The aim is to find the strain along [010] under uniaxial stress that brings the mean nearest-neighbour distance of GeSnO4 (Cmmm) to 1.9282 Å, within 0.0010 Å. Each run is a PBEsol calculation in VASP. For reference, the available settings are -3, -1.5, 0, +1.5 and +3 %, and no others.

We begin at +1.5 %, which gives 1.9327 Å. The current value is too high. From physics, stretching a crystal usually moves its atoms apart, so the search steps to -1.5 %. This gives 1.9253 Å. A linear estimate from the last two runs puts the target near -0.3 %. The closest setting that can be used is 0 %, and it gives 1.9289 Å. The value is now close enough to 1.9282 Å, and the search ends after three runs.